Strain along [010] under uniaxial stress as a route to a target minimum direct gap in GaSBr (Pmmn)

At which strain along [010] under uniaxial stress does the minimum direct gap of GaSBr (Pmmn) reach 2.21 eV, within 0.01 eV? Calculations with HSE06@PBE in GPAW answer this. Relaxation of the structures was done earlier, using PBE+D3(BJ). The available settings are -3.6, -2.4, -1.2 and 0 %, and no others can be run.

At 0 %, the first value is 2.27 eV.

The first run used a setting at one end of the range, and its result was too high. Only settings on one side of it remain. The next run uses −1.2 % and gives 2.22 eV.

That meets the target within the tolerance, so the search finishes with two runs.